This search looked for the biaxial strain in the (001) plane that brought the density of Nb3W3C2N4 (Cm) to 11.557 g/cm³, within 0.006 g/cm³, using SevenNet-0 calculations in SevenNet. No runs were possible at settings other than 0, +0.75, +1.5 and +2.25 %.

The first run, at 0 %, gave 11.629 g/cm³.

At this point the result was too high. It is known that stretching a crystal usually lowers its density, so the search moved to +0.75 %. This gave 11.593 g/cm³.

A linear estimate from the last two runs put the target at about +1.50 %, so the next run was at +1.5 %, the closest setting available. It gave 11.557 g/cm³.

The run at +1.5 % gave 11.557 g/cm³, close enough to 11.557 g/cm³, so no further runs were made. The search took three runs.